### Finding the share of Cl replaced by F at which NaCl (rock salt) reaches a set density

Task: set the share of Cl replaced by F so that the density of NaCl (rock salt) is 2.78 g/cm³, within 0.03 g/cm³. Method: PBEsol. Program: Quantum ESPRESSO 7.5. Calculations can be done at 0, 25, 50, 75 and 100 % and at no other setting.

At 50 %, the first run gives 2.31 g/cm³.
Below the target. One point gives no direction. Second run at 100 %: 2.78 g/cm³.
The result is close enough to the target. No further run is needed.